The question is which pressure gives VMoSn2Se8 (P2/m) a density of 6.5 g/cm³, to within 0.1 g/cm³, and it is answered by rev-vdW-DF2 calculations in VASP 6.6.1. Calculations are available only at 0, 2, 4 and 6 GPa, so the answer has to be chosen from among these settings.

Starting at 0 GPa, the result is 6.0 g/cm³.

We know that pressure raises the density. With the value so far too low, this tells us to continue with 2 GPa, and that run yields 6.3 g/cm³.

On a straight line through the last two points, the target lies at about 3.3 GPa. The closest setting we can use is 4 GPa, and there the result is 6.5 g/cm³.

The result agrees with 6.5 g/cm³ to within the tolerance, and no further runs are needed.